In this exercise, the density of states near the Fermi level of 15 films that contain molybdenum is calculated one candidate at a time, using PBEsol in the unnamed plane-wave code, until one comes within 0.03 states/eV per atom of 0.96 states/eV per atom.

For each candidate the mean nearest-neighbour distance is known from earlier work, and the values are shown below.

| candidate | crystal structure | film | mean nearest-neighbour distance (Å) |
|---|---|---|---|
| TaWMo3(010) | Cm | 6.7 Å | 2.6656 |
| GaMo4Se8(001) | F-43m | 5.1 Å | 2.4364 |
| Ta5CoMo4(110) | P4/mmm | 6.8 Å | 2.6618 |
| RaMo2(110) | – | 11 Å, Mo at the surface | 3.4222 |
| WMoC(001) | P2_12_12 | 18.1 Å | 2.0782 |
| TaWMo(100) | Fmm2 | 4.8 Å | 2.5264 |
| Ag2Mo9(111) | – | 10 Å, Ag at the surface | 2.6241 |
| TiNb2Mo3(110) | P4/mmm | 9.0 Å | 2.6610 |
| TaV2MoC4(010) | C2/m | 7.5 Å | 2.0463 |
| VMoN2(10-10) | P-3m1 | 7.2 Å | 2.0125 |
| Ti4MoN5(100) | C2/m | 12.9 Å | 2.0142 |
| TiAlMoC(11-20) | P-3m1 | 7.6 Å | 2.2020 |
| Mo2O3(10-11) | R-3c | 9.7 Å | 1.9872 |
| IrMo(10-10) | R-3m | 5.5 Å | 2.6416 |
| TaMoO4(100) | Cmmm | 10.4 Å | 1.9598 |

In earlier results for films that contain molybdenum, crystals with a larger mean nearest-neighbour distance have usually had a higher density of states near the Fermi level. The search makes use of this trend.

1. The first candidate is TaV2MoC4(010), whose density of states near the Fermi level comes out at 0.60 states/eV per atom.
2. This is too low, so the next candidate should have a larger mean nearest-neighbour distance: GaMo4Se8(001), with 2.4364 Å. It gives 0.33 states/eV per atom.
3. Against expectation, the result for GaMo4Se8(001) is further from the target. This shows that the mean nearest-neighbour distance alone does not determine the outcome. We continue the search. Since the value is too low, we try RaMo2(110), whose mean nearest-neighbour distance is larger at 3.4222 Å. The result is 0.94 states/eV per atom.

This is the crystal we were looking for, so the search stops here.